Using r2SCAN+D3(BJ) in GPAW 26.7.0, we search for the biaxial strain in the (0001) plane at which the mean nearest-neighbour distance of MgCl2 (CdI2 type) equals 2.5016 Å to within 0.0008 Å. The calculations, however, can be carried out only at 0, +0.5, +1 and +1.5 %, so any answer has to come from among these settings.

Our first run is made at +1.5 % and returns 2.5118 Å. We know that stretching a crystal usually moves its atoms apart. With the current value too high, this points us toward +0.5 %, and the run there gives 2.5013 Å. That falls within the tolerance, so no further runs are needed, and the search is complete after two runs.